My goal was to find, among 11 crystals of space group C2/m, one whose effective hole mass comes to 1.291 mₑ within 0.040 mₑ. I ran PBE calculations in the unnamed code for one candidate at a time. The table below lists the band gap of each candidate, which I took from earlier calculations.

```json
[
  {"candidate": "KLaHf2O6", "band gap (eV)": 3.81},
  {"candidate": "Sc3Ga2N5", "band gap (eV)": 1.17},
  {"candidate": "Sc3GaIn2N6", "band gap (eV)": 0.35},
  {"candidate": "Sc4AlGaN6", "band gap (eV)": 0.64},
  {"candidate": "Sc3Al2N5", "band gap (eV)": 0.68},
  {"candidate": "TlAu7O4", "band gap (eV)": 0.67},
  {"candidate": "SiPb2N2Cl2", "band gap (eV)": 2.54},
  {"candidate": "Zn6GeO7", "band gap (eV)": 0.94},
  {"candidate": "Mg4Zn2CdO7", "band gap (eV)": 1.49},
  {"candidate": "Sc3In2N5", "band gap (eV)": 1.60},
  {"candidate": "CaBe2AsP", "band gap (eV)": 0.62}
]
```

The choice was guided by earlier results on crystals of space group C2/m: those with a larger band gap mostly also have a larger effective hole mass. The first crystal I calculated was KLaHf2O6, which gave 2.172 mₑ. That was too high. I tried SiPb2N2Cl2 next, with a band gap of 2.54 eV, which is smaller, and found 1.326 mₑ. So this one fits, and I did not need to look further.